The question here is at which biaxial strain in the (10-10) plane the mean nearest-neighbour distance of Ru (hcp) reaches 2.6679 Å, within 0.0020 Å. We answer it with PBE calculations in VASP 6.6.1. The available settings are limited to 0, +0.75, +1.5 and +2.25 %.

Our first try is at 0 %, which gives 2.6580 Å.

Our current value is too low, and stretching a crystal usually moves its atoms apart. The search therefore moves to +0.75 %, which gives 2.6690 Å.

The result is close enough to the target, so we are done after two runs.

Between the runs, the value would pass exactly 2.6679 Å at about +0.675 %, judging by interpolation.